Target: a mean nearest-neighbour distance of 2.4786 Å, within 0.0300 Å, among 15 crystals of space group P-6m2 that contain silicon. Calculations are LDA in VASP 6.6.1, one candidate per run.

Known beforehand for all candidates: the mean atomic mass, as follows.

\begin{tabular}{lr}
\hline
candidate & mean atomic mass (u) \\
\hline
Ti2SiSn & 60.63 \\
ZrCo6Si2Ge4 & 60.89 \\
MgSiN2 & 20.10 \\
TiCo6Si2Ge4 & 57.55 \\
ZrNi6Si4 & 50.52 \\
HfCo6Si2Ge4 & 67.60 \\
TiPdRu2Si2 & 68.77 \\
Ti2SiC & 33.96 \\
TaNi6Si4 & 58.68 \\
ZnSiN2 & 30.37 \\
Ti2SiGe & 49.11 \\
SiGe3 & 61.49 \\
Hf6AlSiC4 & 97.84 \\
La2NiSi3 & 70.13 \\
TiNi6Si4 & 46.58 \\
\hline
\end{tabular}

From what I have seen before for crystals of space group P-6m2 that contain silicon, the mean atomic mass and the mean nearest-neighbour distance tend to rise together. I pick candidates on that basis.

The first candidate is Ti2SiC, and its mean nearest-neighbour distance comes out as 2.2641 Å. Below target. Next candidate: ZrNi6Si4, mean atomic mass 50.52 u, which is higher. It gives 2.2834 Å. The result is below the target, so I picked HfCo6Si2Ge4, with a higher mean atomic mass of 67.60 u. Result: 2.3775 Å. That falls short, so I went to a higher mean atomic mass with La2NiSi3 (70.13 u): 2.5842 Å. That is too high, so next is a crystal with a lower mean atomic mass: TiPdRu2Si2, at 68.77 u. It gives 2.4801 Å. That matches 2.4786 Å within tolerance, so I have my crystal.